For Al2GaInO6 (R3), the strain along [0001] under uniaxial stress is varied until the calculated volume per atom equals 9.82 Å³ within 0.01 Å³. All runs use r2SCAN in the unnamed code. Calculations are available only at the settings -2, -1, 0, +1 and +2 %.

The initial run is made at 0 % and gives 9.76 Å³. At this stage the value was too low. It is known that stretching a crystal usually gives it more volume. The search therefore turned to +2 %, and the result was 9.87 Å³.

A linear estimate from the last two results places the target near +1.1 %. The closest setting that can be used is +1 %, and it yields 9.82 Å³. The result falls within the tolerance, which ends the search after three runs.

The complete sequence of runs is shown in the table that follows, from first to last.

```
strain (%)  volume per atom (Å³)
0                           9.76
2                           9.87
1                           9.82
```